**BN (zinc blende): density controlled by strain along [111] under uniaxial stress**

Target: a density of 3.44 g/cm³ ± 0.01 g/cm³ for BN (zinc blende). Setting varied: strain along [111] under uniaxial stress. Method: r2SCAN, run in VASP. Runs are possible only at the following settings: -3, -1.5, 0, +1.5 and +3 %.

The first run, at 0 %, gives 3.49 g/cm³.

So far the value is too high, and stretching a crystal usually lowers its density. Hence the next run uses +1.5 %. Result: 3.45 g/cm³. That is within the tolerance. The search stops here, after two runs.